## Selecting from films that contain barium by work function

Sought here is a crystal among 14 films that contain barium with a work function of 2.668 eV, within 0.090 eV. Values come from PBE in VASP, one candidate at a time. Known values of the mean nearest-neighbour distance, from earlier calculations, for each candidate:

| candidate | crystal structure | film | mean nearest-neighbour distance (Å) |
|---|---|---|---|
| BaTaS3(10-10) | – | 12 Å, S at the surface | 2.63 |
| BaNiCuAs2(100) | I-4m2 | 4.2 Å | 2.49 |
| BaSr2Si3(100) | – | 8 Å, Sr at the surface | 2.88 |
| BaCr2As2(101) | I4/mmm | 3.9 Å | 2.61 |
| BaSrMg2(010) | Cm | 8.1 Å | 3.29 |
| BaSb2(010) | C2/m | 7.7 Å | 3.13 |
| BaSi2(11-20) | CdI2 type | 10.2 Å | 2.74 |
| BaNi2P2(100) | I4/mmm | 4.0 Å | 2.35 |
| BaPb(010) | Cmcm | 6.5 Å | 3.44 |
| BaMnCoAs2(100) | I-4m2 | 4.0 Å | 2.53 |
| BaMn2P2(101) | I4/mmm | 7.3 Å | 2.44 |
| BaCuSbF(100) | P4/nmm | 9.0 Å | 2.60 |
| Ba4BiSb(100) | I4mm | 8.0 Å | 3.58 |
| Ba2Sb(100) | I4/mmm | 10.6 Å | 3.52 |

Among films that contain barium, earlier results show that a larger mean nearest-neighbour distance mostly goes with a smaller work function, and the choice follows this. With BaCuSbF(100) as the starting point, the result is 3.778 eV. Since the result exceeds the target, BaSrMg2(010) follows, with a larger mean nearest-neighbour distance of 3.29 Å, and yields 2.692 eV. This crystal is the one sought, matching 2.668 eV. The search ends after two runs.